VPt2Si3 (Pmc2_1): strain normal to the plane as a function of biaxial strain in the (001) plane

A search was made for the biaxial strain in the (001) plane that brought the strain normal to the plane of VPt2Si3 (Pmc2_1) to 1.6 %, within 0.2 %, using calculations with PET-OMAD-S in UPET. The calculations were restricted to -2.4, -1.2, +1.2 and +2.4 %, and no other settings were available.

The search began at +2.4 %, where the result was -1.5 %.

The current value was too low, and because a crystal that is stretched in a plane usually gets thinner across it, the search turned to the side this implied. At +1.2 % the result was -0.8 %.

A linear estimate from the last two runs placed the target near -2.9 %. The run was made at the closest available setting, -2.4 %, and gave 1.7 %.

This met the target of 1.6 % within the tolerance, and no further runs were made.